Selecting from crystals that contain aluminium by volume per atom

Our task is to find, among 10 crystals that contain aluminium, a crystal with a volume per atom of 24.5 Å³, within 0.4 Å³. Each candidate is calculated in turn with AM05, using Quantum ESPRESSO.

We already know the mean atomic mass of all the candidates, and it is given in the following table.

| candidate | structure | mean atomic mass (u) |
|---|---|---|
| LiAlO2 | R-3m | 16.5 |
| AlN | wurtzite | 20.5 |
| LaAl2BiO6 | P4/mmm | 49.8 |
| Mg3Al | Cu3Au type | 25.0 |
| AlGaIn2S6 | P-6m2 | 51.9 |
| SrZrAl2O6 | P4/mmm | 32.9 |
| Li2AlPd | F-43m | 36.8 |
| Al3Rh | R-3m | 46.0 |
| Al2Ni7Ge2 | P-6m2 | 55.5 |
| Al4SbAs3 | P3m1 | 56.8 |

Earlier results for crystals that contain aluminium show that those with a higher mean atomic mass mostly have a larger volume per atom, and this guides our choice among the candidates. The search opens with SrZrAl2O6, whose calculated volume per atom is 10.1 Å³. Since the value is too low, the search turns to a higher mean atomic mass, choosing Al4SbAs3 (56.8 u). It gives 24.5 Å³. That falls within the tolerance, so the search ends here with this crystal after two runs.